Crystals of space group P-6 that contain germanium: selection by mean nearest-neighbour distance

The mean nearest-neighbour distance of 15 crystals of space group P-6 that contain germanium is calculated one by one with MACE-MPA-0 (MACE 0.3.16) until one reaches 2.515 Å within 0.008 Å.

Mean atomic mass of each candidate, already known:

| candidate | mean atomic mass (u) |
|---|---|
| Ti3Ir3Si2Ge | 94 |
| Pd6Si2Ge | 85 |
| Nb3Co3Si2Ge | 65 |
| Ti3Co3SiGe2 | 55 |
| Pd6SiGeSn | 95 |
| Pd3Ir3Si2Ge | 114 |
| Zr3Co3SiGe2 | 69 |
| Ni4SiGe | 56 |
| Pt6SiGeSn | 154 |
| Ge3Sn3N8 | 49 |
| Ni6SiGeSn | 64 |
| Co3Mo3SiGe2 | 71 |
| Pt6SiGe2 | 149 |
| Ti3Ni3SiGe2 | 55 |
| Ti3Pt3Si2Ge | 95 |

For crystals of space group P-6 that contain germanium, earlier results give a trend: where the mean atomic mass is higher, the mean nearest-neighbour distance is mostly larger. The choice of candidates follows this.

Run 1, Nb3Co3Si2Ge: mean nearest-neighbour distance 2.449 Å. To bring the result up, Pd6Si2Ge is calculated next, with a higher mean atomic mass of 85 u. It gives 2.502 Å. A line through the last two points gives mean atomic mass near 90 u. Ti3Ir3Si2Ge, at 94 u, is nearest. Result 2.511 Å. This crystal fits. No further candidates checked.